# Which of the crystals of space group I-4m2 meets a shear modulus target

The search covers 10 crystals of space group I-4m2. Sought: a shear modulus of 23 GPa within 3 GPa, calculated with SevenNet-0 in SevenNet, one candidate per run. Candidates and their formation energy from prior calculations:

```
candidate,formation energy (eV/atom)
BaMnIrAs2,-0.631
Lu2VAsS8,-0.906
Zn3Te2Se,-0.555
Zn3Se2S,-0.745
Ti2SiGeO8,-2.500
LaNbSi2O8,-2.777
Zr2SiGeO8,-2.813
HfMoCN,-0.784
Hf2SiGeO8,-2.920
Cu4SiGeO8,-1.210
```

Earlier results for crystals of space group I-4m2 show that a higher formation energy mostly goes with a lower shear modulus. This guides the choice of the next candidate.

First candidate: HfMoCN, with a shear modulus of 90 GPa. A higher formation energy should lower the result. Candidate Zn3Te2Se (−0.555 eV/atom) gives 17 GPa. A linear estimate through the last two points gives a formation energy of about −0.574 eV/atom. Candidate BaMnIrAs2 (−0.631 eV/atom) is nearest and gives 21 GPa. This crystal meets the target within tolerance, found after three runs. End of search.